Looking for an elastic constant C12 of 201.9 GPa within 3.0 GPa among 8 crystals that contain tellurium, calculating one candidate at a time with PBEsol in VASP 6.6.1. Below is the mean nearest-neighbour distance per candidate, as found in earlier calculations.

<table>
<tr><th>candidate</th><th>structure</th><th>mean nearest-neighbour distance (Å)</th></tr>
<tr><td>GaInAg2Te4</td><td>I-4</td><td>2.688</td></tr>
<tr><td>TiPbTeO2</td><td>P4mm</td><td>2.215</td></tr>
<tr><td>KLuTe2</td><td>R-3m</td><td>3.130</td></tr>
<tr><td>NaLiGeTeO6</td><td>R3</td><td>1.959</td></tr>
<tr><td>MoTeO6</td><td>P4mm</td><td>1.850</td></tr>
<tr><td>MgZn2Te2Se</td><td>I-4m2</td><td>2.581</td></tr>
<tr><td>Ba2FeTeO6</td><td>Fm-3m</td><td>2.207</td></tr>
<tr><td>CdHg2Te2Se</td><td>P3m1</td><td>2.735</td></tr>
</table>

The choice is guided by earlier results for crystals that contain tellurium, where a larger mean nearest-neighbour distance mostly came with a lower elastic constant C12.

The first run is TiPbTeO2, giving 70.3 GPa.

That falls short. Trying a smaller mean nearest-neighbour distance with MoTeO6 (1.850 Å) gives 203.2 GPa.

That settles it: this is the crystal we were looking for.